**The hunt through point defects in crystals that contain silicon for a given maximum gap near the Fermi level**

Among 9 point defects in crystals that contain silicon, we look for one whose maximum gap near the Fermi level is 0.93 eV, give or take 0.07 eV, using r2SCAN in VASP to calculate one candidate after another. Earlier calculations give the change in volume per atom of each candidate, as listed below.

| candidate | crystal structure | defect | change in volume (%) |
|---|---|---|---|
| SiGe5N8 | Pm | O-doped, cell of 28 atoms | 1.764 |
| CdCu2SiS4 | Pmn2_1 | Ag-doped, cell of 32 atoms | −0.405 |
| Zn2SiSnN4 | Pc | 12.5% Al | 0.183 |
| SiGe7 | P3m1 | 3.57% Ga | −0.017 |
| SiB3 | Imma | N-doped, cell of 32 atoms | −1.071 |
| Si4GeSnC4 | I-4 | Pb-doped, cell of 40 atoms | 1.849 |
| Mg2SiO4 | Cmc2_1 | Ga-doped, cell of 42 atoms | 2.059 |
| SiGeSn2O8 | Cmmm | Ga-doped, cell of 48 atoms | 0.637 |
| Si7Sn | I-42m | P-doped, cell of 32 atoms | −0.669 |

Among point defects in crystals that contain silicon, a larger change in volume per atom has mostly gone with a larger maximum gap near the Fermi level in earlier results, and the search uses this to pick candidates.

The search starts with Ga-doped Mg2SiO4, whose maximum gap near the Fermi level turns out to be 5.42 eV. The value is above the target, so the next choice is N-doped SiB3, with a smaller change in volume per atom of −1.071 %, and it gives 0.95 eV. This crystal meets the target, and the search stops here.